Which of the crystals of space group P6/mmm that contain nitrogen meets a target density

Here we search 13 crystals of space group P6/mmm that contain nitrogen for a density of 6.55 g/cm³, to within 0.20 g/cm³. Each candidate is calculated in turn with PBE, using the unnamed code.

Each candidate's mean atomic mass is already available. Here they are.

| candidate | mean atomic mass (u) |
|---|---|
| Zn2GeN3 | 40.9 |
| HfB3N | 45.0 |
| B2N | 11.9 |
| TaAl2N3 | 46.2 |
| Al2MoN3 | 32.0 |
| Ga5N2 | 53.8 |
| K3LuN2 | 53.4 |
| Al3B2N | 19.4 |
| La3N | 107.7 |
| ZnSn2N2 | 66.2 |
| Mg3Si2N | 23.8 |
| Zn2SiN3 | 33.5 |
| Zn2SnN3 | 48.6 |

Previous results for crystals of space group P6/mmm that contain nitrogen point to a simple pattern. Where the mean atomic mass is higher, the density is mostly higher as well, and the search follows that. First up is Zn2GeN3, which gives 3.54 g/cm³. Since the value falls short, we turn to ZnSn2N2, with a higher mean atomic mass of 66.2 u. The result is 6.33 g/cm³. Too low, so the next pick has a higher mean atomic mass. That is La3N, at 107.7 u, and it comes out at 6.49 g/cm³. This crystal fits the target, and the search ends here.